Adjustment of the volume per atom of HgTe (zinc blende) through the isotropic strain

For HgTe (zinc blende), the isotropic strain is sought at which a volume per atom of 35.9 Å³ is obtained, with a tolerance of 0.2 Å³. All runs were carried out with r2SCAN in the unnamed plane-wave code. The settings accessible to the calculations are restricted to 0, +0.5, +1, +1.5, +2, +2.5 and +3 %.

At +2.5 %, a value of 38.2 Å³ is obtained. The last value was found to be too high. This points to the side of +2 %, because a stretched lattice has more volume per atom, and a value of 37.7 Å³ was obtained with that setting. A straight line through the last two results reaches the target at about +0.20 %. The nearest available setting, 0 %, gives 35.5 Å³. The last two runs define a straight line that meets the target near +0.36 %. The closest setting that can be used is +0.5 %, which gives 36.0 Å³. This result meets the target within the tolerance. The search was accordingly concluded, four runs having been made in all.